The question is what biaxial strain in the (001) plane brings the mean nearest-neighbour distance of Ba2ZrPbO6 (Fm-3m) to 2.2622 Å, give or take 0.0020 Å. It is settled by PET-OMat-S calculations in UPET. Runs are possible only at -3, -2, -1 and 0 %.

At 0 %, the first calculation gives 2.2930 Å.

The value so far is too high. Since stretching a crystal usually moves its atoms apart, the next setting is -2 %, on the side this points to. It gives 2.2627 Å.

That meets the target of 2.2622 Å within the tolerance, so no further runs are needed.